We calculate the density of states near the Fermi level of HfSi (Pnma) with revPBE in GPAW at several values of the thickness of a film with (001) faces, and stop when it reaches 0.90 states/eV per atom within 0.02 states/eV per atom. These calculations start from structures that we relax beforehand with PBE. At present the workflow accepts just the settings 5.2, 7.9, 10.5 and 13.1 Å.

At 13.1 Å, the first calculation yields 0.60 states/eV per atom.

Because the first run starts at the end of the available range and falls short of the target, the search continues only on the remaining side. Setting 10.5 Å follows and yields 0.61 states/eV per atom.

We keep the direction and extend the step to 5.2 Å. The result is 0.91 states/eV per atom.

The result matches 0.90 states/eV per atom within the tolerance, and the search stops after three runs.